The task was to find the thickness of a film with (100) faces that brought the band gap of Ga3In2As5 (C2) to 0.70 eV, within 0.04 eV. Each run was a PBEsol calculation done in GPAW. We could only run calculations at 4.6, 9.2, 13.8 and 18.5 Å, so we limited the search to these settings.

The first run, at 4.6 Å, gave 0.00 eV.
We had started at one end of the range, and the result there was already too low. Because no setting lay further out on that side, the search could only continue in the other direction. The next run used 13.8 Å and returned 0.83 eV.
Between 4.6 Å and 13.8 Å the value had crossed the target. A run at 9.2 Å, between the two, gave 0.68 eV.
That met the target: at 9.2 Å the value was 0.68 eV. We needed three runs in total to reach 0.70 eV.

Here are all of the runs from this walkthrough, listed in the order they were made.

| thickness (Å) | band gap (eV) |
|---|---|
| 4.6 | 0.00 |
| 13.8 | 0.83 |
| 9.2 | 0.68 |